Sought: the strain along [0001] under uniaxial stress at which GaAlAs2 (R3m) has a band gap of 1.159 eV, within 0.040 eV. Calculated with HSE06@PBE in GPAW 26.7.0. Before these calculations, each structure was relaxed with PBEsol. The available settings are limited to -4.5, -3, -1.5 and 0 %.

At 0 % the result is 1.559 eV. The result of the first run, made at an end of the range, is too high. Only settings on one side are left, and −3 % comes next, giving 1.267 eV.

The last two runs, joined by a straight line, put the target at about −4.1 %. The run at −4.5 %, nearest available, gives 1.068 eV. No available setting gives 1.159 eV within the tolerance. It falls between the results for −4.5 % and −3 %, and the closer of these is −4.5 %, with 1.068 eV. Linear interpolation suggests about −3.8 %.